From 13 crystals of space group P4mm, a crystal is to be identified whose transverse speed of sound is 2.92 km/s, within 0.05 km/s. The transverse speed of sound is obtained one candidate at a time from PET-OMat-S calculations in UPET 0.3.1.

Earlier calculations give the following values of mean nearest-neighbour distance for the candidates.

| candidate | mean nearest-neighbour distance (Å) |
|---|---|
| ZrInFeAu | 2.84 |
| MnFe3Pd2Pt2 | 2.69 |
| Hf2CrMoN4 | 2.14 |
| TaAlNiRu | 2.62 |
| Nb2Cr2CN | 2.04 |
| CeDyFe2Si2 | 2.51 |
| MnFe6CoPt2 | 2.51 |
| FeCoNi2 | 2.47 |
| TiVMnNi | 2.52 |
| Ta3V3N4 | 2.10 |
| Fe2Co3Au3 | 2.55 |
| MnFeNi9Pd | 2.50 |
| MnFeCo2Ni2Pt2 | 2.52 |

Among crystals of space group P4mm, the transverse speed of sound has in earlier results mostly fallen as the mean nearest-neighbour distance rises, and the search is guided accordingly. The first candidate is MnFeCo2Ni2Pt2, whose transverse speed of sound comes out as 2.66 km/s. Since the value is too low, a candidate with a smaller mean nearest-neighbour distance is chosen, namely FeCoNi2 (2.47 Å). The calculation gives 2.89 km/s. This crystal therefore satisfies the condition, and the search ends after two runs.